Selecting a crystal from crystals that contain silicon by its band gap

In this section I try to find which of 10 crystals that contain silicon has a band gap of 4.8 eV to within 0.2 eV, calculating the band gap of one candidate after another with r2SCAN in VASP 6.6.1. Before these calculations, the structures of the crystals had been relaxed with a different method, PBE. The following table gives the mean atomic mass of each candidate, which was known before the search.

```
candidate            mean atomic mass (u)
WSiC2 (P6_3mc)                       59.0
Al2SiGeO7 (Cm)                       24.2
Sc2Si2O7 (C2/m)                      23.5
ScNbSi2O8 (I-4m2)                    26.8
SiO2 (P4_32_12)                      20.0
Si3C (R3m)                           24.1
SiGeAs8C4 (P-43m)                    53.4
YMn6Si4Ge2 (P6/mmm)                  52.0
SiGe2PbO8 (P3)                       42.4
Si2Ge3Sn3 (P3m1)                     78.8
```

Earlier results for crystals that contain silicon show that those with a higher mean atomic mass mostly have a smaller band gap, and this trend was used to guide the choice of candidates.

The first candidate is SiO2, whose band gap comes out as 6.1 eV. The value is above the target, so the search moves to a candidate with a higher mean atomic mass. This is ScNbSi2O8, whose mean atomic mass is 26.8 u, and it gives 3.3 eV. According to a straight line through the last two results, a mean atomic mass of about 23.2 u should meet the target. The closest of the remaining crystals is Sc2Si2O7, with 23.5 u, which gives 4.9 eV. This meets the target of 4.8 eV within the tolerance, so the search ends with this crystal after three runs.